The task was to find, by calculation with r2SCAN in VASP, the biaxial strain in the (010) plane at which Ga6As5P (Cm) has a mean nearest-neighbour distance of 2.387 Å within 0.002 Å. I should say that runs are possible at -3, -2, -1 and 0 % and at nothing in between.

I started at 0 %, which gave 2.414 Å.

Up to now the value is too high. It is known that stretching a crystal usually moves its atoms apart. Following that, the search moves on to −2 %, where the result is 2.386 Å.

That meets the target within the tolerance, so there was no need to go further. In all, the search used two runs.

Interpolating between the runs, exactly 2.387 Å would be reached at about −1.93 %.